At which strain along [110] under uniaxial stress does the band gap of RbF (rock salt) reach 9.084 eV, within 0.002 eV? Calculations with G0W0@PBEsol in VASP 6.6.1 answer this. Relaxation of the structures was done earlier with PBEsol. Runs are available only at -2, -1, 0, +1 and +2 %.

A first calculation at −1 % yields 9.080 eV. Since the value is too low and one run leaves the direction open, we test 0 % and get 9.060 eV. The step went astray. At −2 %, on the other side, the result is 9.089 eV. No available setting reaches 9.084 eV within tolerance. It lies between the results for the neighbours −2 % and −1 %, of which −1 % is closer, with 9.080 eV. A straight line between them gives about −1.4 %.